Task: find the biaxial strain in the (111) plane at which the Fermi velocity of Ta (bcc) reaches 6.02 ×10⁵ m/s, within 0.01 ×10⁵ m/s. Calculations with r2SCAN in the unnamed code answer this. The available settings are -0.5, 0, +0.5 and +1 %, and nothing in between can be run.

Run one: 0 %, giving 6.13 ×10⁵ m/s. That is too high. One run cannot show which way to go, so a second one follows at +0.5 %. It gives 6.08 ×10⁵ m/s. From the last two runs, a linear estimate gives roughly +1.10 %. +1 % is the nearest setting on offer, and it yields 6.01 ×10⁵ m/s. Close enough to 6.02 ×10⁵ m/s. The search stops after three runs.